Here I try to find, out of 11 crystals of space group P2/m, one whose formation energy is -1.6660 eV/atom within 0.0800 eV/atom. Each candidate is calculated separately with PBE in VASP.

From earlier calculations, I already have the mean nearest-neighbour distance for every candidate:

| candidate | mean nearest-neighbour distance (Å) |
|---|---|
| NaLiCo2O4 | 2.01 |
| CoIr2RuSi8 | 2.37 |
| VCrW2N4 | 2.11 |
| Zr2TiN3 | 2.21 |
| Sn4Te2SeS | 3.04 |
| ZrCrAgSe4 | 2.63 |
| Co2NiPtSi8 | 2.33 |
| Au2PdPt | 2.86 |
| Mg3ZnCdO5 | 2.15 |
| ZrW3O8 | 2.00 |
| AlCu5 | 2.57 |

Among crystals of space group P2/m, those with a larger mean nearest-neighbour distance have mostly shown a higher formation energy in earlier results. I relied on this when selecting candidates.

Starting with ZrW3O8, I obtain a formation energy of -2.1276 eV/atom. Too low, so next comes Zr2TiN3 with a larger mean nearest-neighbour distance of 2.21 Å, giving -1.7022 eV/atom. This crystal meets the target of -1.6660 eV/atom, which ends the search.